Goal of this workflow: an ionisation energy of 5.53 eV (within 0.01 eV) for MoSe2 (single layer), reached by adjusting the biaxial strain in its plane. Each run is an HSE06@PBE calculation in GPAW 26.7.0. Structure relaxation was done in an earlier step, using r2SCAN. Only the following settings are available for runs: 0, +0.75, +1.5 and +2.25 %.

At 0 %, the first calculation comes out at 5.43 eV.
With the first run at the end of the range already too low, every remaining candidate lies on one side. The workflow picks +1.5 % and obtains 5.49 eV.
Going by a straight line through the two latest results, the target should be at roughly +2.50 %. So we take +2.25 %, the nearest available, and obtain 5.53 eV.
This is within the tolerance of the target, so the search stops here.

Every run so far appears in the table below, in the order in which it was made.

| strain (%) | ionisation energy (eV) |
|---|---|
| 0 | 5.43 |
| 1.5 | 5.49 |
| 2.25 | 5.53 |